AlGaCu2O4 (Pnnm): adjusting biaxial strain in the (001) plane to reach a set density

Goal: a density of 5.80 g/cm³ (within 0.01 g/cm³) for AlGaCu2O4 (Pnnm), reached by changing the biaxial strain in the (001) plane. Calculations were done with CHGNet 0.3.0 in the chgnet package. The possible settings were -4.5, -3, -1.5 and 0 %, and runs were restricted to these.

We started at -3 %, which gave 5.71 g/cm³.
Because stretching a crystal usually lowers its density and the last result was too low, the next setting followed directly: -4.5 %. Its run gave 5.80 g/cm³.
This was within the tolerance, so the search ended after two runs.